**Memo: pressure needed to reach a target density for Si (P6_3/mmc)**

Question: at which pressure does the density of Si (P6_3/mmc) reach 2.400 g/cm³, within 0.009 g/cm³? Calculations with Tersoff in LAMMPS 22 Jul 2025 are used to answer it. Only the following settings can be checked: 0, 2, 4 and 8 GPa.

The first run, at 0 GPa, gives 2.332 g/cm³. The value so far is too low. Since pressure raises the density, the next run moves to 4 GPa, which gives 2.420 g/cm³. Between 0 GPa and 4 GPa the target is crossed. A run at 2 GPa gives 2.377 g/cm³. Between 2 GPa and 4 GPa, which are adjacent settings, the results straddle the target of 2.400 g/cm³. Neither falls within tolerance, so the search stops with no setting found. 4 GPa comes closest with 2.420 g/cm³, and a straight line between the two results gives roughly 3.1 GPa.